# Determination of the pressure that gave SrCaO2 (R-3m) the wanted mean nearest-neighbour distance

Calculations with PBE in the unnamed plane-wave code were run to find the pressure that brought the mean nearest-neighbour distance of SrCaO2 (R-3m) to 2.469 Å within 0.002 Å. The calculations could be set up at 0, 2, 4 and 6 GPa and at no other settings.

The first run, at 6 GPa, gave 2.437 Å.

The last result was too low. The next setting, 2 GPa, was chosen on the side indicated by the fact that pressure usually brings the atoms closer together. It gave 2.468 Å. With 2.468 Å at 2 GPa, the target was reached. The search was closed after two runs.